**Adjusting the biaxial strain in the (0001) plane to set the mean nearest-neighbour distance of Na2TaNbO6 (R3)**

The question here is at which biaxial strain in the (0001) plane the mean nearest-neighbour distance of Na2TaNbO6 (R3) reaches 2.013 Å, within 0.002 Å. We answer it with SevenNet-l3i5 calculations in SevenNet. We can run the calculation at -2, -1, 0, +1 and +2 %, and at no other setting.

At 0 %, the first calculation gives 2.022 Å.

The result so far is too high, and stretching a crystal usually moves its atoms apart. On that basis the search continues with -1 %, which returns 2.014 Å. That is close enough to the target of 2.013 Å, and the search stops after two runs.